Our question: at what biaxial strain in the (001) plane does the band gap of LiInO2 (I4_1/amd) reach 1.951 eV, within 0.002 eV? We answer it with WC calculations in Quantum ESPRESSO. The crystal structures were relaxed beforehand, with PBEsol. The available settings are -1, 0, +1 and +2 %. No values in between can be computed here.

Run one, at 0 %, gives 1.907 eV. The value is below the target. With a single point we cannot yet see the direction. We try +2 %. The result is 1.950 eV. This is close enough to the target of 1.951 eV. We stop here.